### Search among crystals of three elements for a specified mean nearest-neighbour distance

Among 9 crystals of three elements, a crystal with a mean nearest-neighbour distance of 2.0489 Å ± 0.0300 Å is sought. Candidates are calculated one after another using VASP 6.6.1 at the PBEsol level. For guidance, the mean atomic mass of every candidate, known in advance, is tabulated below.

| candidate | structure | mean atomic mass (u) |
|---|---|---|
| ZnCdO2 | P-4m2 | 52.45 |
| LiVF3 | R-3 | 22.98 |
| HfV3O8 | P2/m | 38.28 |
| Co6NiRu | Pm | 64.17 |
| Ge3Sn3N8 | R3 | 49.01 |
| Nb5Te2S2 | C2/m | 87.09 |
| InAgAu4 | R3 | 168.43 |
| VCu3Te4 | P-43m | 94.00 |
| Hf3TiO8 | Immm | 59.28 |

In earlier results for crystals of three elements, the mean atomic mass and the mean nearest-neighbour distance mostly rise together: a higher mean atomic mass goes with a larger mean nearest-neighbour distance. This trend is used in selecting the next candidate. Starting with HfV3O8, a value of 1.9165 Å was obtained. To bring the value up, the next pick had a higher mean atomic mass. It was Ge3Sn3N8, whose mean atomic mass was 49.01 u, and the result was 1.9110 Å. This step, with Ge3Sn3N8, went the wrong way despite the rule of thumb, and the mean atomic mass alone clearly does not settle the matter. The search is continued. Being below the target, the result points to a higher mean atomic mass. For Co6NiRu (mean atomic mass 64.17 u), the calculation gave 2.4432 Å. A linear estimate from the last two points places the target near a mean atomic mass of 52.94 u. The closest remaining candidate is ZnCdO2, at 52.45 u, which yielded 2.0362 Å. This is within the tolerance of the target, so this crystal is the one sought, and the search was ended after four runs.